Using VASP 6.6.1 with PBE, the formation energy was computed candidate by candidate to find which of 11 crystals that contain potassium comes to -1.70 eV/atom within 0.10 eV/atom.

From earlier calculations, the volume per atom is already known for every candidate. These values are collected below.

```
candidate             volume per atom (Å³)
KLaMgTeO6 (F-43m)                    12.74
K2ZrAlBO6 (R3m)                      14.59
KPd2As2 (P4/mmm)                     21.07
KLuTaAlO6 (P4mm)                     11.96
KInPt (half-Heusler)                 28.42
K2HCl (P4/mbm)                       25.90
K7CrSb4 (Pmn2_1)                     39.15
K3NaSe2 (P-4m2)                      35.93
KMg4AsO3 (P-6m2)                     18.14
K3CrF7 (P4/mbm)                      16.55
K2SnBr6 (P4/mnc)                     35.51
```

Earlier results for crystals that contain potassium show that those with a larger volume per atom mostly have a higher formation energy. This trend guided the choice of candidates.

The search opens with K2ZrAlBO6, whose formation energy comes out at -2.58 eV/atom. Since the value is below the target, the next choice is KPd2As2, whose volume per atom is larger at 21.07 Å³. The result is -0.40 eV/atom. A straight line through the last two results puts the target at a volume per atom of about 17.21 Å³. Of the remaining candidates, K3CrF7 comes nearest (16.55 Å³) and gives -2.73 eV/atom. From a straight line through the two most recent results, the target corresponds to a volume per atom of roughly 18.55 Å³. The nearest remaining candidate, KMg4AsO3 (18.14 Å³), gives -1.69 eV/atom. This crystal is therefore the one sought, and the search ends here.